**Searching crystals that contain tin for a target band gap**

The target is a band gap of 3.92 eV, within 0.20 eV. There are 11 crystals that contain tin to choose from. Candidates are calculated one by one, using optB86b-vdW in VASP 6.6.1. The crystal structures were relaxed beforehand with r2SCAN+rVV10.

The mean atomic mass is already available for all candidates. The table gives it.

```
candidate   structure  mean atomic mass (u)
PtSn2Se3S3         Cm                 85.07
GeSnPb2F8        P4mm                 63.14
TaSnTe4          P2/m                135.01
SnBiSbTe4        R-3m                137.12
SiSnPbC           R3m                 91.50
Sn2TeSe        P2_1/m                111.00
Ca2GeSnF8        P4mm                 35.29
GeSnS3         P2_1/c                 57.50
Sr2GeSnF8        P4mm                 43.21
Ge7SnSe8           Cm                 78.68
Sn3Se3S        P2_1/m                 89.30
```

For crystals that contain tin, earlier results link two properties. When the mean atomic mass is higher, the band gap is mostly smaller. The search follows this trend.

1. Start with SnBiSbTe4. The calculation gives 0.38 eV.
2. The value is too low. The next crystal, GeSnS3, has a lower mean atomic mass: 57.50 u. It gives 1.41 eV.
3. That is too low. So the next crystal should have a lower mean atomic mass. The choice is Ca2GeSnF8, with a mean atomic mass of 35.29 u. It gives 3.80 eV.

That is close enough to 3.92 eV. So this crystal is the answer. It took three runs.